Search for the number of layers that gives MoSe2 (P6_3/mmc) a target minimum direct gap

The question is at which number of layers the minimum direct gap of MoSe2 (P6_3/mmc) reaches 1.513 eV, within 0.004 eV. Calculations with PBE+D2 in Quantum ESPRESSO 7.5 answer it. The calculations used structures relaxed earlier with PBE+D3(BJ). No runs can be made at settings other than 1, 2, 3 and 5 layers.

The first run is made at 3 layers. It gives 1.490 eV. The result lies below the target. The direction of change is not yet known. A second run follows at 2 layers. It gives 1.514 eV. This value is within the tolerance around the target of 1.513 eV. The search is complete after two runs.